**The density of Zn2SiGeN4 (Pc) as a function of strain along [001] under uniaxial stress**

For Zn2SiGeN4 (Pc), we seek the strain along [001] under uniaxial stress at which the density equals 5.562 g/cm³ within 0.004 g/cm³, using PBEsol calculations in VASP. For reference, the available settings are -1, 0, +1 and +2 %, and no others.

A first run is made at 0 %. The result is 5.531 g/cm³.

So far the result is too low, and stretching a crystal usually lowers its density. The search therefore continues with −1 %, and the value becomes 5.559 g/cm³. The value is now close enough to 5.562 g/cm³, and the search ends after two runs.